A search among crystals of space group R-3m for a chosen Fermi velocity

Among 16 crystals of space group R-3m, which one has a Fermi velocity of 5.97 ×10⁵ m/s to within 0.30 ×10⁵ m/s? We calculate the Fermi velocity with PW91 in FLEUR MaX-R8.1, taking one candidate at a time. These calculations start from structures relaxed with PBE, not with the method used for the properties themselves. The table below gives the mean atomic mass of each candidate, which is known beforehand.

| candidate | mean atomic mass (u) |
|---|---|
| HfNb | 136 |
| FeCo | 57 |
| AlInTe2 | 99 |
| CuAuO2 | 73 |
| FeNi | 57 |
| RhRu3 | 102 |
| InAg2 | 110 |
| NaTiS2 | 34 |
| ZrWN2 | 76 |
| ZrTiN2 | 42 |
| In | 115 |
| AlAuTe2 | 120 |
| LiTiS2 | 30 |
| AlAg | 67 |
| GaAuTe2 | 130 |
| Hg2SeS | 128 |

The search is guided by a trend seen in earlier results for crystals of space group R-3m, namely that those with a higher mean atomic mass mostly also have a higher Fermi velocity.

Our first calculation is for LiTiS2, and the result is 3.14 ×10⁵ m/s. We are below the target, so a crystal with a higher mean atomic mass comes next. For FeCo, with 57 u, the value is 2.87 ×10⁵ m/s. With FeCo the value moves away from the target, which shows that the mean atomic mass is not the only factor. We carry on with the search. We are below the target, so a crystal with a higher mean atomic mass comes next. For AlInTe2, with 99 u, the value is 6.87 ×10⁵ m/s. The result lies above the target, and we therefore turn to a crystal with a lower mean atomic mass: ZrWN2, whose mean atomic mass is 76 u. It gives 5.94 ×10⁵ m/s. This value lies within the tolerance of the target, so this crystal is the one we were looking for.